**Matching a wanted Debye temperature among crystals of three elements**

Among 9 crystals of three elements, we seek one whose Debye temperature is 243.07 K, within 10.00 K. Calculations with PBE in VASP 6.6.1 check the candidates one at a time.

Earlier calculations give the mean nearest-neighbour distance of each candidate. The table lists them.

| candidate | mean nearest-neighbour distance (Å) |
|---|---|
| K8Te3Se (Pm-3m) | 3.4608 |
| NaSbO2 (C2/c) | 2.0849 |
| TaAgS3 (R3c) | 2.3637 |
| Y2InN3 (Immm) | 2.4106 |
| Sc3CdC (Pm-3m) | 2.4738 |
| ScGa3O6 (R3) | 1.9667 |
| ZrMoSi2 (R-3m) | 2.5561 |
| GePbSe2 (P4/mmm) | 2.9897 |
| ZrHfO4 (I-4m2) | 2.0749 |

The choice follows a trend seen in earlier results for crystals of three elements. In these crystals, the Debye temperature mostly falls as the mean nearest-neighbour distance rises. A larger mean nearest-neighbour distance usually means a lower Debye temperature.

1. We start with Y2InN3. The result is 509.71 K.
2. The result is above the target. We turn to a crystal with a larger mean nearest-neighbour distance: K8Te3Se, at 3.4608 Å. Its result is 160.95 K.
3. Too low. GePbSe2 has a smaller mean nearest-neighbour distance, namely 2.9897 Å, so it comes next. It gives 239.50 K.

That matches the target of 243.07 K. The search ends here, after three runs.